**Search among crystals of two elements for a target volume per atom**

Target: a volume per atom of 28.76 Å³, within 0.70 Å³. Candidates: 11 crystals of two elements. Method: PBE+D3(BJ) in the unnamed plane-wave code, one candidate per run.

Known values of the mean atomic mass for all candidates are given in the following table.

```
candidate	mean atomic mass (u)
TiB (Cmcm)	29.34
FeSi (P2_13)	41.97
RbCl (rock salt)	60.46
MoS2 (P-6m2)	53.36
Al2Cu (I4/mmm)	39.17
WS2 (P2_1)	82.65
NaCl (CsCl type)	29.22
TaN (P6/mmm)	97.48
GeS (Cmcm)	52.34
BN (P-1)	12.41
SnSe (P2_1/m)	98.84
```

Earlier results show that volumes per atom of crystals of two elements mostly rise with their mean atomic masses. The choice of candidates follows this.

TaN is calculated first and gives 11.41 Å³. Below target. Next is SnSe, with a higher mean atomic mass (98.84 u). Result: 28.54 Å³. The result matches the target, which identifies this crystal as the one sought and ends the search.